# Finding the pressure that gives PtSe2 (CdI2 type) a chosen lattice parameter c

The goal here is to find the pressure at which PtSe2 (CdI2 type) has a lattice parameter c of 4.766 Å, within 0.005 Å. We answer this with PBE+D3(BJ), using GPAW 26.7.0. You may choose only among 0, 0.5, 1, 1.5 and 2 GPa, since no other settings can be run.

As a starting point, we take 0 GPa. The result is 4.806 Å. To correct a value that is too high, we use the fact that pressure usually shortens the lattice parameters. This leads to 1 GPa, and the run gives 4.750 Å.

The last two runs define a straight line, which crosses the target at about 0.71 GPa. At 0.5 GPa, the nearest available setting, the result is 4.777 Å. Since 0.5 GPa and 1 GPa are neighbours and their results bracket 4.766 Å without either being close enough, no setting satisfies the tolerance. We report 0.5 GPa as the closest, with 4.777 Å, and note that linear interpolation gives about 0.70 GPa for the target.